The aim was to find which of 11 crystals of space group I-42m had a minimum direct gap of 1.8 eV, within 0.1 eV. The minimum direct gap was calculated for one candidate at a time with PBEsol in GPAW. The volume per atom of each candidate was known from earlier calculations and is listed below.

```
candidate   volume per atom (Å³)
NbCu3Se4                    21.3
Mg2AlCuSe4                  23.7
NaMg2AlSe4                  26.2
CaTi2PbO6                   11.6
BaZrAl2O6                   10.7
SrHfAl2O6                   10.1
MgZn3S4                     20.0
HfZnCu2Se4                  22.5
Cd4Te3Se                    32.3
ZrHf2SnS8                   20.2
CaCu2SnSe4                  25.3
```

Earlier results for crystals of space group I-42m showed that those with a larger volume per atom mostly had a smaller minimum direct gap. This guided the choice of candidates.

1. Mg2AlCuSe4 was taken as the first candidate. Its minimum direct gap was 1.4 eV.
2. The result was below the target, and the next candidate was chosen with a smaller volume per atom. This was NbCu3Se4 (21.3 Å³), which gave 0.3 eV.
3. Against expectation from the volume per atom, the result for NbCu3Se4 moved away from the target. The search continued with other candidates. To raise the value, a smaller volume per atom was needed. CaTi2PbO6, with a volume per atom of 11.6 Å³, came next and gave 1.8 eV.

This crystal met the target of 1.8 eV and was therefore the one sought.